### Searching crystals that contain nitrogen for a crystal with the band gap I need

Among 10 crystals that contain nitrogen, I looked for one with a band gap of 4.46 eV (within 0.10 eV), calculating the candidates one after another with mBJ in VASP. These calculations start from structures that had already been relaxed with PBEsol.

The table below gives the mean atomic mass of each candidate, which is already available.

```
candidate          mean atomic mass (u)
SrSi6N8 (Imm2)                     24.5
Ga3AlN4 (Pm-3m)                    36.5
LiNO3 (R-3c)                       13.8
ScInN2 (I4_1/amd)                  46.9
AlGa4N5 (I-4)                      37.6
Si3N4 (Fd-3m)                      20.0
ZnGeN2 (P3m1)                      41.5
Ge2SiN4 (P2_1/m)                   32.8
Hf3N4 (Fd-3m)                      84.5
Sc2AlIn2N5 (Imm2)                  41.7
```

Earlier results for crystals that contain nitrogen show that those with a higher mean atomic mass mostly have a smaller band gap, which helps guide the choice of the next candidate.

First up is AlGa4N5, with a result of 3.34 eV. That is too low, so the next candidate should have a mean atomic mass that is lower: SrSi6N8, with 24.5 u. It gives 4.45 eV. This is the one we were after, which ends the search after two runs.